# Matching a wanted ionisation energy among films that contain sodium

This section looks for one among 15 films that contain sodium with an ionisation energy of 3.0 eV, within 0.1 eV. Candidates are calculated one at a time with PBEsol in VASP. For each candidate, the band gap is already known from earlier calculations. The following table gives these values.

```
candidate,crystal structure,film,band gap (eV)
NaMgF3(100),Pnma,11.0 Å,5.9
Na3VO4(100),I-42m,7.5 Å,2.1
NaBiS2(010),Fdd2,11.6 Å,0.9
NaLiAl2O4(010),C2/m,4.3 Å,2.4
Na3LiS4(11-20),P-6m2,4.3 Å,1.7
Na2LiN3O6(010),Imm2,5.1 Å,2.3
NaLiH4N2(010),Fdd2,8.4 Å,2.3
NaSbTeSe(11-20),R3m,8.4 Å,1.0
Na3Li2Cl5(001),–,"14 Å, Li at the surface",4.9
Na2SO4(010),Fddd,7.3 Å,4.3
NaBiSe2(11-20),R3m,4.9 Å,1.4
NaSrAs(10-10),P-62m,6.7 Å,0.3
NaC(110),I4_1/acd,4.7 Å,3.8
Na2S(001),Pnma,8.3 Å,1.9
Na4HgP2(11-20),R-3m,7.5 Å,0.5
```

Earlier work on films that contain sodium gives a rule. A larger band gap mostly means a higher ionisation energy. The search follows this rule. The first candidate is NaSbTeSe(11-20). Its ionisation energy comes out as 4.5 eV. This is too high. So the next candidate should have a smaller band gap. It is NaSrAs(10-10), with a band gap of 0.3 eV. It gives 3.0 eV. This crystal is the one sought. The search took two runs.